# Finding the biaxial strain in the (0001) plane at which VAl5 (R-3c) reaches a target volume per atom

At which biaxial strain in the (0001) plane does the volume per atom of VAl5 (R-3c) come to 15.819 Å³, within 0.040 Å³? This was determined from PBE calculations in Quantum ESPRESSO. Only the settings -1, 0, +1 and +2 % are accessible in the present set of runs.

Starting from -1 %, we obtain 15.110 Å³. At this stage the result was too low. It is known that stretching a crystal usually gives it more volume, so +1 % was chosen next, giving 15.582 Å³.

At +2 %, the setting closest to the linear estimate of +2.0 %, the result is 15.813 Å³. The result agrees with the target of 15.819 Å³ within the tolerance, so the search stopped here.